### Screening crystals that contain oxygen for a chosen band gap

Which of 17 crystals that contain oxygen has a band gap of 1.118 eV, within 0.200 eV? To answer this, we calculate the band gap of one candidate after another with PBE in GPAW. Before these calculations, the structures were relaxed with a different method, PBEsol.

Each candidate's mean atomic mass is known already, and the table below lists it.

```
candidate             structure  mean atomic mass (u)
Ca12Bi2Sb3PO3              Fmm2                  64.0
Sr3ZrHf2O9               P4/mmm                  57.0
GaHO2                    Pmn2_1                  25.7
HfSi2O6                      C2                  36.7
ScNbO4                    P-4m2                  33.6
ScGa2InO6                    R3                  39.5
HfSnO4                 I4_1/amd                  60.2
WMoTeO9                    P3m1                  45.9
TiSe2O6                  P2_1/c                  33.5
CeSO               half-Heusler                  62.7
Li2CO3                     C2/m                  12.3
Ba3ZrTi2O9               P4/mmm                  49.5
CaHf4O8                    R-3m                  67.8
NbAsO4                     Cmmm                  38.6
PbZrO3         cubic perovskite                  69.3
Ca3HgO4                  P4/mmm                  48.1
CaCd2PbO4                P4/mmm                  67.0
```

Among crystals that contain oxygen, a higher mean atomic mass has mostly gone together with a smaller band gap in earlier results. We use this tendency to choose among the candidates.

The first candidate is TiSe2O6. Its band gap comes out as 2.574 eV.

The result exceeds the target. We therefore turn to Ba3ZrTi2O9, whose mean atomic mass is higher at 49.5 u, and obtain 1.825 eV.

Joining the last two results by a straight line, we expect the target at a mean atomic mass of roughly 64.6 u. Among the candidates left, Ca12Bi2Sb3PO3 (64.0 u) is nearest, and its result is 0.908 eV.

The last two results suggest, on a straight line, a mean atomic mass of about 60.7 u. We therefore calculate HfSnO4, whose mean atomic mass of 60.2 u is the closest remaining, and obtain 2.538 eV.

From a linear estimate based on the last two results, the target should lie at a mean atomic mass of about 63.5 u. The nearest candidate left is CeSO (62.7 u), which gives 1.151 eV.

The value is within the tolerance of the target, and this crystal is the one sought.